Searching point defects in crystals that contain oxygen for a given change in volume per atom

Among 11 point defects in crystals that contain oxygen, I looked for one with a change in volume per atom of −0.80 %, within 0.20 %, calculating one at a time with PBE in VASP. From calculations done before, the distance to the site's neighbours of each candidate is as follows:

```
candidate   crystal structure                      defect  mean distance to neighbours (Å)
Al2Ga2GeO8               C2/m   N-doped, cell of 26 atoms                           1.8455
SrMoO4                 I4_1/a   V-doped, cell of 24 atoms                           1.7330
Ga2O3                    R-3c                      25% Ge                           2.1088
Zr2HfSiO8                Cmmm  Nb-doped, cell of 48 atoms                           2.0803
InGaZnO4                  R3m  Cd-doped, cell of 28 atoms                           2.1695
GaInCu2O4               P-3m1  Mg-doped, cell of 32 atoms                           2.1535
TaNO                   P2_1/c                     12.5% S                           2.3634
SrTiO3       cubic perovskite                    14.3% La                           2.7408
MgZn3Cd2O6               P3m1  Fe-doped, cell of 36 atoms                           1.9603
MgZn2CdO4                  Cm  Cu-doped, cell of 32 atoms                           2.0316
ScZnInO4                  R3m  Ti-doped, cell of 28 atoms                           1.9371
```

Among point defects in crystals that contain oxygen, a larger distance to the site's neighbours has mostly gone with a larger change in volume per atom in earlier results. That steered which candidate I picked next.

I started with Fe-doped MgZn3Cd2O6, which gave 0.32 %. Since the result was too high, I moved to a crystal with a smaller distance to the site's neighbours, N-doped Al2Ga2GeO8 (1.8455 Å), and got 0.94 %. The result for N-doped Al2Ga2GeO8 moved away from the target, against the rule of thumb, so the distance to the site's neighbours is clearly not all that counts. To bring the value down, I chose V-doped SrMoO4, with a smaller distance to the site's neighbours of 1.7330 Å, and it gave −0.64 %. Since this is within the tolerance, this crystal is the answer, found after three runs.